# Finding the strain along [11-20] under uniaxial stress that gives BN (R3m) a target isotopically pure lattice thermal conductivity at 300 K

The aim is to find the strain along [11-20] under uniaxial stress at which BN (R3m) has an isotopically pure lattice thermal conductivity at 300 K of 244.11 W/(m K) to within 7.00 W/(m K), using rev-vdW-DF2 in VASP 6.6.1. Calculations can only be run at the following settings: -1, 0, +1 and +2 %.

The first run, at 0 %, gives 295.83 W/(m K).

Too high, but a single run gives no direction, so we added a run at -1 %. It gives 240.70 W/(m K). Close enough to 244.11 W/(m K), so the search is complete.